Using PET-MAD-S 1.6 in UPET, we look for the share of Pt replaced by Au that brings the mean nearest-neighbour distance of Pt2SnBi (P-6m2) to 2.7626 Å, within 0.0020 Å. Keep in mind that the settings are fixed in advance. Only 0, 25, 50, 75 and 100 % can be used.

As a starting point, we take 25 %. The result is 2.7583 Å. That is too low. To find out which way to move, a second run at 75 % is needed. It gives 2.8085 Å.

Since the results at 25 % and 75 % lie on either side of the target, we try 50 %, which lies between them. This gives 2.7637 Å. That meets the target: at 50 %, the value is 2.7637 Å.